Finding a crystal with a set density among crystals that contain chlorine

The question for this entry: which of 11 crystals that contain chlorine has a density of 2.3 g/cm³, within 0.1 g/cm³? We calculate the density with LAK in VASP 6.6.1, one candidate at a time. We have the mean atomic mass for all candidates in hand. Here it is.

| candidate | structure | mean atomic mass (u) |
|---|---|---|
| Cs2NaInCl6 | Fm-3m | 61.6 |
| Cs2NaSbCl6 | Fm-3m | 62.3 |
| K2ICl | P4/mmm | 60.1 |
| K4ICl3 | Pm-3m | 48.7 |
| Tl3BrCl2 | P-6m2 | 127.3 |
| CsPbCl3 | cubic perovskite | 89.3 |
| Cs2NaLaCl6 | Fm-3m | 64.0 |
| Cs2AgBiCl6 | Fm-3m | 79.5 |
| CsCdBr2Cl | P4/mmm | 88.1 |
| PbClF | P4/nmm | 87.2 |
| CsCdCl3 | cubic perovskite | 70.3 |

Earlier results for crystals that contain chlorine show that those with a higher mean atomic mass mostly have a higher density. We use this to guide the choice among the candidates.

We start with CsPbCl3, which gives 4.0 g/cm³. Above target, so we go to Cs2NaSbCl6, whose mean atomic mass is lower at 62.3 u. Result: 3.3 g/cm³. That is too high, so next we take a crystal with a lower mean atomic mass: K4ICl3, whose mean atomic mass is 48.7 u. It gives 2.4 g/cm³. This is close enough to the target of 2.3 g/cm³, and the search ends with this crystal after three runs.